This record asks which of 11 crystals that contain zirconium has a formation energy of -1.4684 eV/atom, to within 0.0800 eV/atom. The formation energy is calculated for one candidate at a time with SevenNet-0 in SevenNet 0.13.0.

The candidates and their mean nearest-neighbour distances, as obtained in earlier calculations, are as follows:

| candidate | structure | mean nearest-neighbour distance (Å) |
|---|---|---|
| Zr2Hf2TaNbN6 | C2 | 2.23 |
| ZrHfTiNbSi4 | Pm | 2.55 |
| ZrTi3O8 | I-42m | 1.91 |
| Zr6CuAu2 | C2/m | 2.96 |
| ZrAlCuAg | P4mm | 2.67 |
| ZrNbCN | R3m | 2.26 |
| Zr2HfCN2 | P-3m1 | 2.29 |
| ZrTiSn2O6 | P4mm | 2.01 |
| Zr10Al3As3 | P-62m | 2.79 |
| ZrHfTi2Se8 | C222 | 2.58 |
| ZrNbN2 | P4/nmm | 2.20 |

Among crystals that contain zirconium, a larger mean nearest-neighbour distance has mostly gone with a higher formation energy in earlier results. The search used this as a guide. ZrHfTi2Se8 is calculated first and gives -1.0745 eV/atom. To bring the value down, a candidate with a smaller mean nearest-neighbour distance is needed. ZrHfTiNbSi4, whose mean nearest-neighbour distance is 2.55 Å, gives -0.8093 eV/atom. The result for ZrHfTiNbSi4 moved away from the target, against the rule of thumb, so mean nearest-neighbour distance does not decide the matter on its own. The search continues. With the result too high, the next choice is Zr2HfCN2, which has a smaller mean nearest-neighbour distance (2.29 Å). The calculation gives -1.5101 eV/atom. The search ends with this crystal, whose result is within the tolerance.